**Crystals of space group I4_1/amd: selection of a crystal with a given band gap**

For 11 crystals of space group I4_1/amd, the task is to find one whose band gap equals 1.754 eV within 0.090 eV, by calculating the band gap of single candidates in VASP 6.6.1 with LDA.

For each candidate, the mean nearest-neighbour distance has been obtained in earlier calculations. These values are listed here.

```
candidate  mean nearest-neighbour distance (Å)
YAlN2                                     2.03
Si                                        2.47
LaAsO4                                    1.82
LiAgF2                                    1.96
SnO2                                      2.05
Ti2N                                      2.02
SiGeO4                                    1.67
Ge                                        2.63
WO2                                       1.97
LaSi2                                     2.60
ScInN2                                    2.21
```

The choice of candidates is guided by earlier results for crystals of space group I4_1/amd, in which a larger mean nearest-neighbour distance mostly goes with a smaller band gap. The search begins with Ge, giving 0.000 eV. As the last result is too low, ScInN2, with a smaller mean nearest-neighbour distance (2.21 Å), was calculated next and gave 1.690 eV. This is within the tolerance of the target, so this crystal is the one sought, and the search was ended after two runs.